Which of 12 crystals that contain rubidium has a band gap of 5.061 eV, within 0.200 eV? The band gap was calculated for one candidate at a time with MS2 in GPAW 26.7.0. Before these calculations, all structures were relaxed with PBE.

The following table gives the previously known mean atomic mass for every candidate.

| candidate | structure | mean atomic mass (u) |
|---|---|---|
| RbSrIBr2 | P4/mmm | 91.96 |
| RbPbIBr2 | P4/mmm | 115.88 |
| RbTlSnF6 | P3m1 | 58.06 |
| RbKZn2F6 | Fm-3m | 36.93 |
| RbKCa2F6 | Fm-3m | 31.87 |
| CsRb2KI2Br2 | I-4m2 | 94.57 |
| RbKCd2F6 | Fm-3m | 46.34 |
| CsRb3I2Br2 | I4/mmm | 100.37 |
| Rb2Na2PBr | P4mm | 54.63 |
| CsRb | CsCl type | 109.19 |
| RbNa3F4 | Cmmm | 28.80 |
| RbNa3F4 | Pm-3m | 28.80 |

In earlier results for crystals that contain rubidium, crystals with a higher mean atomic mass have mostly shown a smaller band gap. This observation is used to choose among the candidates.

The value obtained for RbPbIBr2, the starting candidate, is 1.509 eV.

As the result falls short of the target, the search moves to a lower mean atomic mass. The next candidate, RbTlSnF6 (58.06 u), yields 5.043 eV.

The result falls within the tolerance, so this crystal is the one that was looked for, and the search ends after two runs.